Which of the crystals of three elements has the wanted bulk modulus

Among 10 crystals of three elements, we looked for one with a bulk modulus of 74 GPa, allowing 5 GPa, and evaluated the candidates one by one with HSE06 in the unnamed code.

For each candidate the formation energy is already known from earlier calculations:

| candidate | formation energy (eV/atom) |
|---|---|
| Lu4SeS3 (Pm-3m) | -1.905 |
| Y3InN (Pm-3m) | -1.139 |
| Lu4Se3S (Pm-3m) | -1.772 |
| BaSiO3 (cubic perovskite) | -2.562 |
| Ti4C3N (Pm-3m) | -1.278 |
| Al4SbAs3 (Pm-3m) | -0.146 |
| BaGeO3 (cubic perovskite) | -2.138 |
| BaTiO3 (cubic perovskite) | -3.225 |
| Al2SbAs (P4/mmm) | -0.060 |
| CdBiO3 (R3) | -0.956 |

Among crystals of three elements, a higher formation energy has mostly gone with a lower bulk modulus in earlier results, and this guides which candidate to try. The search began with Lu4SeS3, with a result of 103 GPa. The result exceeds the target, so the next choice was Ti4C3N, with its higher formation energy of -1.278 eV/atom. It gives 288 GPa. Against the rule of thumb, Ti4C3N took the value further from the target, which shows that the formation energy alone does not decide the outcome. The search went on. Since the result is too high, we chose Al2SbAs, whose formation energy is higher at -0.060 eV/atom, and obtained 77 GPa. With this the target of 74 GPa is met within the tolerance, and this crystal is the answer.